## A search over strain along [001] under uniaxial stress for a given volume per atom in Y3Si6N11 (P4bm)

The aim here is a volume per atom of 11.94 Å³ for Y3Si6N11 (P4bm), accurate to 0.02 Å³, and the setting to vary is the strain along [001] under uniaxial stress. All runs use MACE-MPA-0+D3(BJ) in MACE. The calculations are limited to a fixed set of settings, namely -2, -1, 0, +1 and +2 %, and no values in between are available.

At 0 %, the starting point, the result is 11.77 Å³. The value so far is too low. Since stretching a crystal usually gives it more volume, the next setting should lie on the side this indicates, and so we take +2 %, which gives 11.93 Å³. This is within the tolerance, and the search is complete after two runs.